The question is which share of V replaced by Cr gives V (bcc) a density of 6.849 g/cm³, within 0.050 g/cm³. It was answered by calculations with AM05 in VASP. Calculations are available only at the following settings: 0, 25, 50 and 75 %.

The search begins at 75 %, which gives 7.538 g/cm³. The first run sat at one end of the available settings and its value came out too high. That leaves only the settings on one side, so the next run uses 50 %, which gives 7.200 g/cm³. A straight line through the last two runs reaches the target at about 24 %. The nearest available setting is 25 %, which gives 6.871 g/cm³. The search is finished: the result lies within the tolerance, reached in three runs.